In this example, the pressure is sought at which the band gap of ZnGa4CdO8 (F-43m) reaches 3.687 eV, within 0.020 eV. The question is answered by calculations with HSE06@PBE in GPAW 26.7.0. A different method, PBEsol, had been used to relax the crystal structures before these calculations were made. Runs are restricted to a fixed set of settings, namely 0, 2.5, 5, 7.5 and 10 GPa.

To begin with, a calculation is made at 0 GPa. It gives 3.600 eV.

The first run was made at an end of the range, and the value obtained was too low. Only the settings on one side therefore remain, so 2.5 GPa is tried next. It gives 3.693 eV. This is within the tolerance, so the search is complete.